At which biaxial strain in the (11-20) plane does the minimum direct gap of Se (P3_221) come to 0.465 eV, within 0.010 eV? Calculations with LDA in FLEUR answer this. The geometries come from an earlier relaxation with PBE+D3(BJ). Results are available for -2, -1, 0, +1 and +2 %, and nowhere in between.

The search opens with a run at 0 %, which gives 0.421 eV. This is too low, and one run does not show which way to go, so a second run follows at -1 %. It gives 0.471 eV. Since this lies within the tolerance of the target, no further runs are needed. Interpolated between the runs, -0.88 % is roughly where exactly 0.465 eV would be reached.